Using PBE in the unnamed code, we look for the pressure at which CdHgTeSe (R3m) has a lattice parameter c of 22.071 Å, give or take 0.030 Å. We can only run the calculation at 0, 1, 2 and 3 GPa.

We start at 0 GPa, which gives 22.259 Å. The value so far is too high. Since pressure usually shortens the lattice parameters, the next setting to try is 2 GPa, which gave 21.905 Å. Following a straight line through the last two runs, the target falls at about 1.1 GPa. So the next run is at 1 GPa, the nearest available setting, giving 22.073 Å. That falls within the tolerance, which finishes the search after three runs.